**Locating the wanted formation energy among crystals that contain magnesium**

The search covers 13 crystals that contain magnesium and looks for a formation energy of -0.76 eV/atom within 0.09 eV/atom. Each candidate is calculated in turn with PBEsol in GPAW 26.7.0.

The mean nearest-neighbour distance of every candidate is known from earlier calculations and is listed below.

<table>
<tr><th>candidate</th><th>structure</th><th>mean nearest-neighbour distance (Å)</th></tr>
<tr><td>MgSe</td><td>zinc blende</td><td>2.57</td></tr>
<tr><td>Mg2ZrGeO6</td><td>Pmm2</td><td>1.90</td></tr>
<tr><td>Mg3TeS2</td><td>P31m</td><td>2.49</td></tr>
<tr><td>Ca4Mg7Zn</td><td>Amm2</td><td>3.13</td></tr>
<tr><td>Mg3SiSe</td><td>P3m1</td><td>2.67</td></tr>
<tr><td>Mg4Ag4Bi3Sb</td><td>P-43m</td><td>2.83</td></tr>
<tr><td>MgCdSi</td><td>I-4m2</td><td>2.78</td></tr>
<tr><td>MgZn2CdSe4</td><td>Pm</td><td>2.48</td></tr>
<tr><td>MgCuSb</td><td>half-Heusler</td><td>2.67</td></tr>
<tr><td>Sr2MgWO6</td><td>Fm-3m</td><td>2.10</td></tr>
<tr><td>Mg2SnS3</td><td>P-3m1</td><td>2.66</td></tr>
<tr><td>MgZn2CdS4</td><td>Pm</td><td>2.36</td></tr>
<tr><td>MgZnCd2Se4</td><td>Pm</td><td>2.52</td></tr>
</table>

Earlier results for crystals that contain magnesium indicate that those with a larger mean nearest-neighbour distance mostly have a higher formation energy, and the search uses this. Starting with MgCdSi, the result is 0.29 eV/atom. Too high. A candidate with a smaller mean nearest-neighbour distance is next, MgZn2CdS4 (2.36 Å), which gives -0.92 eV/atom. A straight line through the last two results puts the target at a mean nearest-neighbour distance of about 2.42 Å. Of the remaining candidates, MgZn2CdSe4 comes nearest (2.48 Å) and gives -0.76 eV/atom. This crystal is the match, found after three runs.